The question is this. At what strain along [111] under uniaxial stress does the Debye temperature of BeS (zinc blende) reach 710.97 K, within 0.70 K? We answer it with PBEsol calculations in Quantum ESPRESSO. The available settings are -3, -1.5, 0, +1.5 and +3 %. No others can be run.

The first run is at -1.5 %. It gives 717.68 K. The result lies above the target, and one run gives no direction. So we also run at -3 %, which gives 720.43 K. Fit a straight line to the last two points. It meets the target at about +2.2 %. So the next run is at +1.5 %, the nearest setting, and gives 710.64 K. That is close enough to 710.97 K. The search stops after three runs.

All of these runs are collected in the following table. They appear in the order they were carried out.

| strain (%) | elastic Debye temperature (K) |
|---|---|
| -1.5 | 717.68 |
| -3 | 720.43 |
| 1.5 | 710.64 |